A search among films that contain gallium for a given ionisation energy

The search covers 12 films that contain gallium. The goal is an ionisation energy of 9.903 eV, within 0.060 eV. Each candidate is calculated in turn with PBEsol in GPAW.

Earlier calculations give the mean nearest-neighbour distance for each candidate. They are listed below.

| candidate | crystal structure | film | mean nearest-neighbour distance (Å) |
|---|---|---|---|
| AgGaS2(110) | I-42d | 12.0 Å | 2.324 |
| AlGa3In2As6(10-10) | P31m | 12.3 Å | 2.475 |
| Al2GaSb2As(100) | Imm2 | 6.4 Å | 2.524 |
| GaInAs2(11-20) | P3m1 | 8.3 Å | 2.491 |
| AlGa2As3(11-20) | P3m1 | 6.0 Å | 2.454 |
| GaBi(110) | – | 9 Å, Bi at the surface | 2.730 |
| LiGaTe2(11-20) | R3m | 6.5 Å | 2.562 |
| CaGaAgSb2(11-20) | P3m1 | 4.5 Å | 2.738 |
| Ga2Se3(010) | Cc | 17.5 Å | 2.386 |
| LiGaSe2(110) | I-42d | 4.2 Å | 2.477 |
| GaF3(10-10) | R-3c | 4.3 Å | 1.868 |
| LiGaS2(110) | Pna2_1 | 10.1 Å | 2.266 |

The candidates are films that contain gallium. In earlier results for such crystals, a larger mean nearest-neighbour distance mostly went with a lower ionisation energy. This rule guides the search.

The search starts with LiGaSe2(110). The result is 6.135 eV. The value is too low. So the next pick is GaF3(10-10), whose mean nearest-neighbour distance is smaller, at 1.868 Å. It gives 9.919 eV. This is the crystal sought. The search took two runs.